How to tune the change in volume per atom of Co6WMo (P-6m2) through the pressure

For Co6WMo (P-6m2), we want to find the pressure at which the change in volume per atom comes to -2.548 %, within 0.300 %. We answer this with calculations using EAM in LAMMPS. The settings available to us are limited to 5, 10, 15 and 20 GPa, so the search has to stay within these values.

To start, we run the calculation at 20 GPa. It gives -8.771 %. A value that is too low at an extreme setting narrows the search a good deal: only the settings on one side are left. Following this, we move on to 15 GPa. The calculation gives -6.989 %. A linear estimate from the last two runs puts the target at about 2.5 GPa. The nearest setting we can use is 5 GPa, which gives -2.640 %. This is close enough to the target of -2.548 %, so the search ends after three runs.

The following table gathers the runs we have just walked through, from first to last.

| pressure (GPa) | change in volume (%) |
|---|---|
| 20 | -8.771 |
| 15 | -6.989 |
| 5 | -2.640 |